The question is at which thickness of a film with (110) faces the ionisation energy of BeSe (zinc blende) reaches 6.65 eV, within 0.02 eV. Calculations with HSE06 in VASP answer it. The structures used here come from an earlier relaxation with LDA. Runs are available only at 3.6, 5.4, 7.2 and 9 Å.

At 3.6 Å, the first run gives 6.92 eV. The starting setting was the most extreme one available. Its value exceeded the target. Settings on the far side do not exist, so the search moved the other way. With 7.2 Å, the value is 6.59 eV.

The target lies between the results at 3.6 Å and 7.2 Å. The next run is at 5.4 Å, between them. It gives 6.66 eV. This value lies close enough to the target of 6.65 eV. The search is complete.